Here 9 crystals of space group P-62m are screened for a density of 6.981 g/cm³, within 0.200 g/cm³. The density of each candidate is computed separately with PET-OMat-S in UPET.

The candidates and their known mean atomic masses are listed below.

| candidate | mean atomic mass (u) |
|---|---|
| NbCrGe | 72.51 |
| Zr6FeTe2 | 95.38 |
| Ta6Si2B | 128.08 |
| RuWSi | 104.33 |
| Y3CoO6 | 42.16 |
| La2Zn6Sn3 | 93.29 |
| LaMgTl | 122.53 |
| ZrHfAl2Fe2 | 72.56 |
| NbReSi | 102.40 |

For crystals of space group P-62m, earlier results link mean atomic mass and density. Those with a higher mean atomic mass mostly have a higher density. This relation guides the choice.

The search starts with Zr6FeTe2, which gives 7.438 g/cm³. The result is above the target. The next candidate, La2Zn6Sn3, has a lower mean atomic mass of 93.29 u and gives 6.902 g/cm³. This crystal is therefore the one that was sought.